Which of 11 carbon-doped crystals that contain nitrogen has a maximum gap near the Fermi level of 2.3 eV, within 0.1 eV? We calculate the maximum gap near the Fermi level one candidate at a time with LDA in VASP.

Earlier calculations give the distance to the site's neighbours of each candidate:

```
candidate  crystal structure                            defect  mean distance to neighbours (Å)
GaAlN2                 P-4m2         C-doped, cell of 32 atoms                           1.9387
Ga3AlN4                 P3m1         C-doped, cell of 32 atoms                           1.9441
Si3N4                 P6_3/m         C-doped, cell of 28 atoms                           1.8051
AlIn3N4                 P3m1         C-doped, cell of 32 atoms                           2.1261
MgGeN2                Pna2_1         C-doped, cell of 32 atoms                           2.0225
ZrBrN                      –  C-doped, sheet, cell of 24 atoms                           2.1494
ScAlInN3                P3m1         C-doped, cell of 24 atoms                           2.1706
BN                  wurtzite         C-doped, cell of 36 atoms                           1.5719
Si9Ge3N16                 P1         C-doped, cell of 28 atoms                           1.8200
Mg2SiGeN4                 Pc         C-doped, cell of 32 atoms                           2.0166
Ge2SiN4                   Pm         C-doped, cell of 28 atoms                           1.8515
```

The choice is guided by earlier results for carbon-doped crystals that contain nitrogen: those with a larger distance to the site's neighbours mostly have a smaller maximum gap near the Fermi level. We start with C-doped Si9Ge3N16, whose maximum gap near the Fermi level comes out as 3.2 eV. The result exceeds the target. Next is C-doped Ga3AlN4, with a larger distance to the site's neighbours of 1.9441 Å, which yields 2.2 eV. This is the crystal sought, found after two runs.